**Identifying a crystal with a given volume per atom among crystals that contain molybdenum**

Which of 8 crystals that contain molybdenum has a volume per atom of 16.645 Å³, within 0.300 Å³? The volume per atom is calculated for one candidate at a time with r2SCAN in the unnamed code. Each candidate's mean atomic mass is available beforehand and is shown below.

```
candidate,structure,mean atomic mass (u)
Mo2O3,R-3c,47.98
Ba2NiMoO6,Fm-3m,52.53
TiNbMo,I4mm,78.91
MoN,NiAs type,54.98
MoGeH2O6,R-3,26.66
TiNbMo2,C2/m,83.17
NbMo,Cmme,94.43
CrW3Mo2N6,R3,73.29
```

The choice of the next candidate follows a tendency seen in earlier results for crystals that contain molybdenum, where a higher mean atomic mass mostly goes with a larger volume per atom.

For Ba2NiMoO6, the first candidate, the volume per atom comes out as 13.045 Å³. The result lies below the target. Moving to a higher mean atomic mass, we calculate TiNbMo (mean atomic mass 78.91 u) and find 16.710 Å³. The search thus ends with this crystal, which meets the target within the tolerance.